## Finding the pressure that gives Si3Ge3Sn2 (P3m1) the wanted lattice parameter a

At what pressure does the lattice parameter a of Si3Ge3Sn2 (P3m1) come to 4.041 Å, within 0.007 Å? This is settled by calculations with CP2K 2026.2 using LDA. It should be kept in mind that the available settings are limited to 0, 2, 4 and 8 GPa.

At 8 GPa, the initial calculation yields 3.903 Å. The result so far was too low, and since pressure usually shortens the lattice parameters, the next run used 2 GPa, which gave 3.998 Å. The last two results, joined by a straight line, point to a setting of about -0.7 GPa. The nearest one, 0 GPa, gives 4.037 Å. The result is therefore close enough to the target, and the search concluded after three runs.

Each of the calculations discussed above is listed in the table that follows, in the order in which it was run.

| pressure (GPa) | a (Å) |
|---|---|
| 8 | 3.903 |
| 2 | 3.998 |
| 0 | 4.037 |